Screening crystals that contain tantalum for a target elastic constant C11

This entry follows a search through 14 crystals that contain tantalum for an elastic constant C11 of 505.61 GPa, within 10.00 GPa. Each candidate is calculated in turn with PET-OMAD-S, using UPET. The table below lists the volume per atom of each candidate, as found in earlier calculations.

| candidate | volume per atom (Å³) |
|---|---|
| TaVWC2 (R3m) | 11.27 |
| ZrTiTaAl5 (P4/mmm) | 16.55 |
| TaSi7C8 (P3m1) | 10.82 |
| TaSi2 (P6_422) | 14.31 |
| TiTaNbN3 (P3m1) | 10.10 |
| TaGaC2 (P6_3mc) | 13.37 |
| TaC (WC type) | 11.32 |
| TaNbVC2 (R3m) | 11.71 |
| TaWPC (P3m1) | 15.77 |
| SrTaO3 (cubic perovskite) | 12.97 |
| TiTaVC3 (I4mm) | 9.92 |
| TaW5CN5 (P3m1) | 10.42 |
| TiTaN (P31m) | 12.50 |
| TaNbCN (P4/mmm) | 10.72 |

The choice is guided by earlier results for crystals that contain tantalum, where the elastic constant C11 is mostly lower when the volume per atom is larger.

1. The search begins with TaWPC, at 212.78 GPa.
2. Since that is too low, we pick TiTaVC3, whose volume per atom is smaller at 9.92 Å³. Its result is 509.02 GPa.

That matches the target of 505.61 GPa, so the search ends here.